Matching a chosen mean nearest-neighbour distance within crystals of space group R-3m

One at a time, 10 crystals of space group R-3m are calculated with rSCAN in VASP until one has a mean nearest-neighbour distance of 2.294 Å, within 0.040 Å.

The mean atomic mass of each candidate is already known and is listed below.

```
candidate   mean atomic mass (u)
Ru2N                       72.05
Zr2CN                      52.12
AgSbTe2                   121.21
Ti2CN                      30.44
NbCrC2                     42.23
Al4AgPtRu2                 76.63
RbBiTe2                   137.41
TaMo2B6                    48.63
Au                        196.97
NiCu                       61.12
```

Among crystals of space group R-3m, a higher mean atomic mass has mostly gone with a larger mean nearest-neighbour distance in earlier results. The search uses this as a guide, within crystals of space group R-3m. Al4AgPtRu2 is calculated first and gives 2.594 Å. That is too high, so next comes a crystal with a lower mean atomic mass: TaMo2B6, at 48.63 u. It gives 1.948 Å. Joining the last two points with a straight line gives a mean atomic mass near 63.63 u. NiCu, with 61.12 u, is nearest among the rest and gives 2.478 Å. A straight line through the last two results puts the target at a mean atomic mass of about 56.78 u. Of those left, Zr2CN comes nearest (52.12 u) and gives 2.298 Å. Zr2CN gives 2.298 Å, close enough to 2.294 Å, after four runs in all.